The task was to find the biaxial strain in the (001) plane at which the density of BaSrCr2O6 (Fm-3m) reached 6.112 g/cm³, within 0.010 g/cm³. This was determined with PBEsol calculations in VASP. Only the settings 0, +1, +2 and +3 % were available for runs.

The search started at +2 %, which gave 6.085 g/cm³. The last result was too low. The next setting, +1 %, was chosen on the side indicated by the fact that stretching a crystal usually lowers its density. It gave 6.157 g/cm³. Although 6.112 g/cm³ fell between the results for +1 % and +2 %, neither was within the tolerance, and these two settings were adjacent. The closest run was +2 %, which gave 6.085 g/cm³. By linear interpolation, the target corresponded to about +1.6 %.